The study searches 8 crystals of space group P-6 for one with a maximum zone-centre phonon frequency without LO shift of 233.5 cm⁻¹, within 20.0 cm⁻¹. We compute the maximum zone-centre phonon frequency without LO shift for one candidate after another, using PET-OMat-S in UPET. The table below lists the mean nearest-neighbour distance of every candidate from earlier calculations.

| candidate | mean nearest-neighbour distance (Å) |
|---|---|
| Ba2CuSe3 | 2.622 |
| Ta2NbC3 | 2.147 |
| TiWO2 | 2.057 |
| Ni6Si2Ge | 2.347 |
| ZrWO2 | 2.162 |
| Sc3V3N8 | 1.840 |
| HfWO2 | 2.146 |
| Ti6FeTeS | 2.508 |

The search draws on earlier results for crystals of space group P-6, in which the maximum zone-centre phonon frequency without LO shift is mostly lower where the mean nearest-neighbour distance is larger.

Sc3V3N8 comes first and gives 940.5 cm⁻¹. The result exceeds the target. We therefore pick Ba2CuSe3, whose mean nearest-neighbour distance is larger at 2.622 Å, and obtain 238.9 cm⁻¹. This crystal meets 233.5 cm⁻¹, and the search concludes.